**Finding the biaxial strain in the (0001) plane that gives InN (wurtzite) a chosen maximum zone-centre phonon frequency without LO shift**

The task here is to find the biaxial strain in the (0001) plane that brings the maximum zone-centre phonon frequency without LO shift of InN (wurtzite) to 541.7 cm⁻¹, with a tolerance of 0.7 cm⁻¹. The answer comes from calculations with PBE+D3 using CP2K. Calculations are available only at the following settings: 0, +0.5, +1 and +1.5 %.

The search begins at 0 %, where the result is 551.5 cm⁻¹. Since the first run already sat at one end of the range of settings and its value was too high, the remaining candidates all lie on one side of it. Of these, +1 % comes next, and it gives 541.9 cm⁻¹. This lies close enough to the target, and we stop here.